This search concerned the pressure needed for RuGeSe4 (Cmmm) to reach a lattice parameter b of 8.174 Å, within 0.005 Å. The lattice parameter b was calculated with PET-OMAD-S, using UPET 0.3.1. Only the settings 0, 0.5, 1 and 2 GPa were available for the runs.

A first run was made at 0 GPa and gave 8.183 Å. At this stage the result was too high. It is known that pressure usually shortens the lattice parameters, so the search moved to 0.5 GPa. There the value was 8.160 Å. The target of 8.174 Å lay between the results for 0 GPa and 0.5 GPa, which were neighbouring settings, but neither result was within the tolerance. The closer of the two was 0 GPa, with 8.183 Å. A straight line between the two results reached the target at about 0.20 GPa.